Search over pressure for CrSi2 (P6_222). Target lattice parameter a: 4.400 Å ± 0.002 Å. Method optB88-vdW, program CP2K. Only 0, 1.5, 3 and 4.5 GPa are open for calculation.

The first calculation, at 0 GPa, returns 4.425 Å. As pressure usually shortens the lattice parameters, a value that is too high calls for a step toward 1.5 GPa. That run gives 4.412 Å. Straight-line estimate: 2.9 GPa. Next run at 3 GPa, the nearest available, returns 4.399 Å. This result is close enough to 4.400 Å, and the search ends.